The aim of this numerical experiment is to find, among 10 hafnium-doped crystals that contain carbon, one whose change in volume per atom is 1.15 % within 0.06 %. The change in volume per atom is calculated with PBEsol in VASP, one candidate at a time.

The following table lists the distance to the site's neighbours of each candidate, as known from earlier calculations.

| candidate | crystal structure | defect | mean distance to neighbours (Å) |
|---|---|---|---|
| Zr2CS | P6_3/mmc | Hf-doped, cell of 32 atoms | 2.28 |
| TaNb3C4 | P-6m2 | Hf-doped, cell of 32 atoms | 2.20 |
| TaNbC2 | P4/mmm | Hf-doped, cell of 32 atoms | 2.24 |
| NbC | rock salt | Hf-doped, cell of 32 atoms | 2.24 |
| Ti3AlC | Pm-3m | Hf-doped, cell of 40 atoms | 2.16 |
| CrMoC2 | P6_3/mmc | Hf-doped, cell of 32 atoms | 2.26 |
| ZrWC2 | R-3m | Hf-doped, cell of 28 atoms | 2.28 |
| ZrWCO | R3m | Hf-doped, cell of 28 atoms | 2.20 |
| TiTaAlC | P-3m1 | Hf-doped, cell of 32 atoms | 2.19 |
| TiTaNb2C2 | P3m1 | Hf-doped, cell of 24 atoms | 2.24 |

For hafnium-doped crystals that contain carbon, earlier results indicate that a larger distance to the site's neighbours mostly comes with a smaller change in volume per atom, so the next candidate is picked accordingly. As the first candidate we take Hf-doped Zr2CS. Its change in volume per atom comes out at −0.24 %. To raise the value toward the target, a crystal with a smaller distance to the site's neighbours is chosen next: Hf-doped TiTaAlC, at 2.19 Å, which gives 1.18 %. With this value inside the tolerance, the crystal sought has been found, and the search ends after two runs.